Among 10 crystals that contain zinc, one with a minimum direct gap of 0.58 eV, within 0.10 eV, is sought. Candidates are calculated one at a time with PBEsol in VASP 6.6.1. The mean atomic mass of each candidate is already known:

| candidate | structure | mean atomic mass (u) |
|---|---|---|
| MgZr2ZnO6 | Cm | 36.8 |
| ZnCo2S4 | spinel | 44.5 |
| BaZn3O4 | Cmmm | 49.7 |
| Zn3Cd3SnSe7 | R3m | 86.1 |
| Zn3CdSe4 | Cm | 78.1 |
| ZnF2 | P4_2/mnm | 34.5 |
| MgZn3O4 | Cm | 35.6 |
| ZrZnO3 | R3c | 40.9 |
| MgZnSe2 | Pmn2_1 | 61.9 |
| Zn2PI | P3m1 | 72.2 |

In earlier results for crystals that contain zinc, mean atomic mass and minimum direct gap mostly move in opposite directions, a higher mean atomic mass coming with lower values of minimum direct gap. The next candidate is chosen accordingly.

The search starts with MgZnSe2: 1.81 eV. This is more than the target, which points toward a higher mean atomic mass. Zn3CdSe4, with 78.1 u, gives 0.93 eV. By a straight line through the last two points, the target lies at a mean atomic mass near 84.5 u. The closest candidate left, Zn3Cd3SnSe7 at 86.1 u, yields 0.54 eV. This crystal is the one looked for, found after three runs.